For BaAlGeH (P3m1), find the biaxial strain in the (0001) plane that gives a band gap of 0.784 eV, within 0.009 eV. Method PBE, program GPAW. Geometries come from an earlier relaxation with PBEsol. The settings are limited to -2, -1, 0, +1 and +2 %.

Start at 0 %, giving 0.689 eV. Below target, direction unknown. Second run at +1 %: 0.643 eV. The last two points, joined by a straight line, give about −2.1 %. Closest available is −2 %, giving 0.787 eV. This is within tolerance, and the search ends after three runs.